Target: a volume per atom of 12.24 Å³ (tolerance 0.02 Å³) for Zr5CN4 (R-3m), adjusted through the biaxial strain in the (10-10) plane. Method: PBEsol, Quantum ESPRESSO 7.5. Calculations are available only at -0.8, 0, +0.8 and +1.6 %.

A first run was made at 0 %. It gives 11.98 Å³. It is known that stretching a crystal usually gives it more volume. As the value so far is too low, the next run used +1.6 % and yielded 12.23 Å³. This value lies within the tolerance of the target, and the search stops here.